## Finding a target mean nearest-neighbour distance for ScIn3O6 (R3) by varying the shear strain between [1-100] and [11-20]

We want to find the shear strain between [1-100] and [11-20] at which ScIn3O6 (R3) has a mean nearest-neighbour distance of 2.131 Å, allowing 0.001 Å either way. Each run is a calculation with PBE in CP2K 2026.2. Runs are available at 0, +1.5, +3 and +4.5 % and at no other settings.

A first calculation at +1.5 % yields 2.128 Å. Since the value is too low and one run gives no direction, we probe at +3 %. This gives 2.125 Å.

A linear estimate from the last two runs points to about 0.0 %. The nearest setting available is 0 %, and there the result is 2.131 Å. This is within the tolerance of the target, so the search ends here after three runs.